### Among crystals that contain nitrogen, a crystal with a given density of states near the Fermi level

Which of 12 crystals that contain nitrogen has a density of states near the Fermi level of 0.40 states/eV per atom, within 0.01 states/eV per atom? The density of states near the Fermi level is calculated with rev-vdW-DF2 in Quantum ESPRESSO for one candidate at a time. Before these calculations, the structures were relaxed with another method, PBE. The following table gives the known mean atomic mass of each candidate.

```
candidate        mean atomic mass (u)
ZrHf2Ti2N5 (Cm)                  61.4
Nb3CN2 (Immm)                    53.1
ZrTi2V2N5 (Cm)                   35.9
Zr3NbN4 (Pm-3m)                  52.8
TaWCN (P3m1)                     97.7
HfTi2V2N5 (R3m)                  44.6
ZrN (NiAs type)                  52.6
Hf3CN2 (Immm)                    95.9
Ti3NbN4 (Pm-3m)                  36.6
Ga2PN (P3m1)                     46.1
Hf2CN (P4/mmm)                   95.7
Hf3NbN4 (Pm-3m)                  85.6
```

Earlier results for crystals that contain nitrogen show that those with a higher mean atomic mass mostly have a lower density of states near the Fermi level, which guides the choice among these candidates.

For Nb3CN2, the first candidate, the result is 0.43 states/eV per atom. Since the result is too high, the next candidate has a higher mean atomic mass. This is ZrHf2Ti2N5, at 61.4 u, and it gives 0.40 states/eV per atom. The crystal thus meets the target within the tolerance, and the search ended.